### Searching crystals that contain antimony for one with the wanted Young's modulus

Among 12 crystals that contain antimony, the aim was to find one whose Young's modulus is 42.73 GPa, give or take 2.00 GPa. Each candidate was calculated in turn with PET-OMat-S, using UPET.

The candidates' formation energies, from calculations done earlier, are set out in this table:

| candidate | structure | formation energy (eV/atom) |
|---|---|---|
| AlGa5SbP5 | P3m1 | -0.36 |
| Al4SbAsP2 | I-4 | -0.44 |
| Al2SbAs | P4/mmm | 0.00 |
| ScGeSbS4 | Cmme | -0.71 |
| Mn2FeCuSb2 | R3m | 0.05 |
| AlGaTl4Sb6 | Pm | 0.06 |
| Ga3InSb3As | Amm2 | -0.16 |
| AlGa5Sb6 | Cm | -0.14 |
| Ca3Ag3Sb2P | P-6 | -0.70 |
| Mn2CdPdSb2 | R3m | 0.07 |
| Al5Bi2Sb3 | R3m | -0.04 |
| GaIn5Sb6 | P3m1 | -0.11 |

I chose candidates with one trend in mind: in earlier results for crystals that contain antimony, those with a higher formation energy tend to have a lower Young's modulus.

ScGeSbS4 was calculated first and gave a Young's modulus of 86.12 GPa.

Since the result is above the target, I picked Ga3InSb3As, whose formation energy is higher, at -0.16 eV/atom. It came out at 65.56 GPa.

With the result too high, I turned to AlGaTl4Sb6, which has a higher formation energy (0.06 eV/atom), and obtained 41.64 GPa.

So this is the crystal in question, and the search ended after three runs.